Suppose we want the mean nearest-neighbour distance of Fe2PBr (R-3m) to be 2.3319 Å, give or take 0.0020 Å. What pressure is needed? Calculations with revTPSS, using VASP, will tell us. Runs are possible at 0, 3, 6 and 9 GPa, and at no other settings in between or beyond these.

Starting at 9 GPa, we obtain 2.2857 Å. So far the value is too low. Since pressure usually brings the atoms closer together, the next setting to try is 6 GPa, which gives 2.2995 Å.

Fitting a straight line to the last two runs puts the target at about -1.0 GPa. Running at the nearest available setting, 0 GPa, we obtain 2.3321 Å. This lies within the tolerance, so the search is finished after three runs.